I look for a mean nearest-neighbour distance of 2.53 Å, within 0.02 Å, among 15 crystals that contain manganese. The calculations are done with r2SCAN in VASP, one crystal at a time. I already know the mean atomic mass of all candidates. Here it is:

```
candidate	structure	mean atomic mass (u)
ZrMnO3	R3c	38.8
TiV3Mn8	P-4m2	53.3
LiMnO2	Pmmn	23.5
Mn4Hg2SeS5	P3m1	71.7
MgMnO2	C2/m	27.8
MnCoPdPt	Pmm2	103.8
Na4MnSN2	P4/mmm	25.9
MgMn6GeSn5	P6mm	78.5
MnNi6Sn	P4/mmm	65.7
MnNi2Hg	Heusler	93.2
MnGa	P4/mmm	62.3
MnO	rock salt	35.5
Mn2Zn4FePt	Pmmm	77.8
MnFe3Co2	P-3m1	56.7
MnCr3Ga2	Amm2	58.4
```

Among crystals that contain manganese, a higher mean atomic mass has mostly gone with a larger mean nearest-neighbour distance in earlier results, so I let that steer the search.

To begin, I calculate MgMnO2 and obtain a mean nearest-neighbour distance of 2.13 Å.

That is too low, so I turn to a crystal with a higher mean atomic mass: MnNi6Sn, at 65.7 u. It gives 2.52 Å.

The result lies within the tolerance of the target, which makes this the crystal I wanted.